**Formation energy of Mg2Zn3O5 (Cm) versus share of Zn replaced by Cd: search for a target value**

We search for the share of Zn replaced by Cd that brings the formation energy of Mg2Zn3O5 (Cm) to -1.9686 eV/atom, within 0.0100 eV/atom, using PBEsol calculations in VASP. Calculations are available only at 0, 33.3, 66.7 and 100 %.

We start at 66.7 % and obtain -1.7695 eV/atom. Too high, and the direction is not yet known. A probe at 100 % gives -1.6745 eV/atom.

That step led away from the target. Reversing to 33.3 % gives -1.8654 eV/atom. The direction was right, the step too short. A run further on, at 0 %, gives -1.9693 eV/atom. This is within tolerance of the target, -1.9686 eV/atom, and the search ends after four runs.